Setting the pressure to obtain a given minimum direct gap for TiSiO4 (F-43m)

To find where the minimum direct gap of TiSiO4 (F-43m) equals 4.661 eV within 0.010 eV, we vary the pressure and calculate each setting with WC in ABINIT 10.8.3. We compute this quantity only at 0, 2, 4 and 6 GPa.

At 0 GPa, the calculation yields 4.376 eV.
Because the first run sits at an extreme setting and its value falls short of the target, every remaining candidate lies on one side. The next run uses 4 GPa and yields 4.570 eV.
Drawing a straight line through the two latest results places the target at about 5.9 GPa. At the nearest setting, 6 GPa, we find 4.660 eV.
The result meets the tolerance, and no further runs are needed.